For TiSi (Pnma), we look for the thickness of a film with (001) faces that gives a density of states near the Fermi level of 1.002 states/eV per atom within 0.020 states/eV per atom, using PBEsol calculations in FLEUR. Before these calculations, we relax the crystal structures with LDA. Runs are possible only at 4.9, 7.4, 9.9 and 12.3 Å, and the search therefore stays within this set.

Starting at 4.9 Å, we find 1.150 states/eV per atom. The first run uses the outermost setting and returns a value that is too high, so every remaining candidate lies on one side of it. The next run uses 7.4 Å and gives 1.004 states/eV per atom. That meets the tolerance, so no further run is needed.